### Matching a required density within a set of crystals that contain phosphorus

Using LDA in ABINIT, the density is calculated for one candidate after another, in order to find which of 10 crystals that contain phosphorus reaches 4.353 g/cm³ within 0.200 g/cm³.

The candidates are listed below together with their known mean atomic mass.

```
candidate     structure  mean atomic mass (u)
GaAlP2            P-4m2                 39.66
WP2              Cmc2_1                 81.93
Ga2AsP              R3m                 61.34
InP         zinc blende                 72.90
GaP         zinc blende                 50.35
WP2                C2/m                 81.93
Ir2P       antifluorite                138.47
BP          zinc blende                 20.89
LaP           rock salt                 84.94
GdP           rock salt                 94.11
```

The choice is guided by earlier results for crystals that contain phosphorus: where the mean atomic mass is higher, the density is mostly higher as well.

The first candidate is LaP, whose density comes out as 5.369 g/cm³.

As the value exceeds the target, the next candidate should have a lower mean atomic mass. This is InP, at 72.90 u, which gives 4.905 g/cm³.

The last two results suggest, by a linear estimate, a mean atomic mass of about 58.58 u. Ga2AsP is closest among those left, at 61.34 u. It yields 4.906 g/cm³.

The rule of thumb fails for Ga2AsP, whose result moved away from the target. The mean atomic mass is thus not decisive on its own, and further candidates are calculated. Since the value is too high, a candidate with a lower mean atomic mass is chosen, namely GaP (50.35 u). The calculation gives 4.274 g/cm³.

The search is thus complete: this crystal meets the requirement within the tolerance.